Calculations with PBE in Quantum ESPRESSO were used to find the biaxial strain in the (001) plane that brings the volume per atom of ZnSe (zinc blende) to 23.733 Å³ within 0.020 Å³. The computed settings are restricted to -1, -0.5, 0, +0.5 and +1 %.

The first run, at 0 %, gives 23.532 Å³. It is known that stretching a crystal usually gives it more volume. As the value so far is too low, the next run used +1 % and yielded 23.732 Å³. With this result inside the tolerance, the search is complete. It required two runs.